Finding a crystal with a set formation energy among crystals of space group Pn-3m

Out of 10 crystals of space group Pn-3m, we wanted the one whose formation energy is -0.2848 eV/atom, give or take 0.0200 eV/atom. Each candidate was calculated in turn with SevenNet-l3i5, using SevenNet. We already have the volume per atom of each candidate from previous calculations. They are:

| candidate | volume per atom (Å³) |
|---|---|
| AlGa3Au2 | 19.594 |
| Cd3P2 | 24.645 |
| Mg3Sb2 | 29.927 |
| Zn3Sb2 | 25.470 |
| Cu2O | 13.066 |
| Pt2SiGe3 | 17.608 |
| Cd3Sb2 | 32.792 |
| Cd3Bi2 | 35.488 |
| Cd3As2 | 27.188 |
| Zn3P2 | 18.651 |

Among crystals of space group Pn-3m, a larger volume per atom has mostly gone with a higher formation energy in earlier results. I used that to guide the choice.

The search begins with Pt2SiGe3. Its formation energy is -0.3462 eV/atom.

Since the value falls short, the next candidate is AlGa3Au2, whose volume per atom of 19.594 Å³ is larger. The result is -0.2762 eV/atom.

This crystal is the answer, since its result is within the tolerance of the target.